# Which biaxial strain in its plane sets the ionisation energy of Bi2Te3 (single layer) to a given value

Calculations with MS2 in GPAW were used to find the biaxial strain in its plane at which the ionisation energy of Bi2Te3 (single layer) is 5.51 eV, within 0.01 eV. All calculations use structures relaxed previously with PBEsol. The setting can only take the values -1, -0.5, 0, +0.5 and +1 %.

At 0 % the result is 5.48 eV. Below the target, and one run cannot tell which way to move. At -1 %: 5.38 eV.

From a linear estimate the target lies at about +0.30 %, so next is +0.5 %, the closest available. It gives 5.51 eV. That is within the tolerance of the target, so the search stops here after three runs.